Among 15 crystals of space group P1, the one with a band gap of 2.3 eV, within 0.1 eV, is sought. Candidates are calculated one after another with PBEsol, using VASP. The following table gives the known mean atomic mass of every candidate.

| candidate | mean atomic mass (u) |
|---|---|
| Zn5CdW2N8 | 57.44 |
| La2AuPt3SiSn3 | 144.42 |
| HfSi2GeO8 | 36.27 |
| Cd2GeSnAsP3 | 73.00 |
| Zn6Te2Se3S | 76.37 |
| HfSi2Ge2SnN8 | 43.62 |
| ZrGe2S2O4 | 40.51 |
| BeAg2SiS4 | 47.63 |
| Si10Ge5Sn | 47.67 |
| V2WMoO8 | 42.47 |
| MgHgSi2S5O | 45.74 |
| Mg4SiGe3N8 | 28.45 |
| Al12BiSb2As3P6 | 49.45 |
| AlGa3Te2Se2S2 | 71.34 |
| Sn2Sb2Te5 | 124.33 |

Among crystals of space group P1, earlier calculations indicate that those with a higher mean atomic mass generally have a smaller band gap, and the selection was made on this basis. For the first candidate, HfSi2Ge2SnN8, the band gap comes out as 1.5 eV. The value falls short of the target. The next candidate therefore has a lower mean atomic mass: Mg4SiGe3N8, at 28.45 u, which gives 3.1 eV. A linear estimate from the last two results places the target near a mean atomic mass of 36.04 u. The closest remaining candidate is HfSi2GeO8 (36.27 u), which gives 3.9 eV. Contrary to the rule of thumb, HfSi2GeO8 gives a value further from the target. The mean atomic mass is therefore not the sole factor, and the search goes on. To lower the result, a candidate with a higher mean atomic mass is selected: V2WMoO8 (42.47 u), giving 0.0 eV. To raise the result, a candidate with a lower mean atomic mass is selected: ZrGe2S2O4 (40.51 u), giving 2.3 eV. This crystal is therefore the one sought.